Using PBE+D3(BJ) in GPAW, I searched for the biaxial strain in the (0001) plane that gives ZrSn4Se2S8 (P3m1) a mean nearest-neighbour distance of 2.597 Å, within 0.001 Å. The available settings are 0, +0.5, +1 and +1.5 %, and I have no runs between them.

The first run, at +1 %, gives 2.606 Å. The last result was too high. Since stretching a crystal usually moves its atoms apart, the target lies toward +0.5 %, and that run gave 2.602 Å. The last two runs, joined by a straight line, point to about -0.12 %. I take 0 % as the nearest setting and obtain 2.597 Å. This result is within the tolerance, which ends the search after three runs.